The question: at which pressure does the lattice parameter c of TaNbC2 (P4/mmm) reach 4.463 Å, within 0.002 Å? Calculations with r2SCAN in VASP answer it. Runs are available only at 0, 2.5, 5 and 10 GPa.

The search starts at 0 GPa, which gives 4.474 Å. At this point the value is too high. A known fact helps here: pressure usually shortens the lattice parameters. It points the search toward 2.5 GPa. The value for 2.5 GPa is 4.463 Å. The result is close enough to 4.463 Å. The search is complete after two runs.